The target is a maximum zone-centre phonon frequency without LO shift of 821 cm⁻¹ for ThOs2B2 (Fddd), within 2 cm⁻¹, and the setting to find is the biaxial strain in the (010) plane. The runs used PBEsol in the unnamed plane-wave code. We can only run the calculations at 0, +0.5, +1 and +1.5 %.

At +0.5 %, the first run gives 808 cm⁻¹.
The value lies below the target. To learn which way to go, a second run was made at +1.5 %, giving 782 cm⁻¹.
A straight line through the last two runs reaches the target at about 0.00 %. The nearest available setting is 0 %, which gives 821 cm⁻¹.
This lies within the tolerance of the target, which ends the search.